Sought: a crystal among 11 crystals of space group P3m1 that contain sulfur whose minimum direct gap is 1.17 eV, within 0.07 eV. The minimum direct gap is obtained with r2SCAN in GPAW, for one candidate at a time. All calculations were performed on structures previously relaxed with PBE+D3(BJ).

The candidates are listed below together with their known mean atomic mass.

```
candidate  mean atomic mass (u)
Zr2Se3S                   75.24
Al4Se3S                   47.11
Ga3InS4                   56.53
ZrSeS                     67.42
Ga4Se3S                   68.48
In4Se3S                   91.03
HfSnSe3S                  94.36
Al3Ga5S8                  42.88
Sn2Se3S                   84.40
GeSeS                     61.22
In4Te2SeS                103.19
```

For crystals of space group P3m1 that contain sulfur, earlier results indicate that the minimum direct gap mostly falls as the mean atomic mass rises. Candidates were therefore chosen on this basis. For the first candidate, In4Se3S, a value of 0.90 eV is found. Since the value is too low, a candidate with a lower mean atomic mass is chosen. Sn2Se3S (84.40 u) gives 1.24 eV. The target of 1.17 eV is matched within the tolerance by this crystal, and the search was closed after two runs.